Searching crystals of three elements for a wanted formation energy

In this part we want to find which of 9 crystals of three elements has a formation energy of -2.06 eV/atom, within 0.05 eV/atom. The formation energy is calculated for one candidate at a time with PBE+U in VASP.

For each candidate, the volume per atom is known from previous calculations:

```
candidate  structure  volume per atom (Å³)
Li4EuPt         Pmma                 20.73
NiPt3O4          R-3                 11.82
ZrMn9O15          Cm                 11.07
MnRu2O4     I4_1/amd                 11.20
Eu4Zn12Pd      Im-3m                 21.03
Gd2Pd9Ge3       C2/c                 17.12
Gd2Pt2Ge        Fdd2                 21.43
BaGdZn          Pnma                 33.43
Rb3Co2O4        Cmcm                 18.59
```

For crystals of three elements, a larger volume per atom usually goes along with a higher formation energy, based on earlier results. This helped us choose the next candidate.

The first candidate is Li4EuPt, and its formation energy comes out as -0.30 eV/atom.

This is higher than we want, so we went to ZrMn9O15, whose volume per atom of 11.07 Å³ is smaller. We get -2.04 eV/atom.

So this is the crystal we were looking for.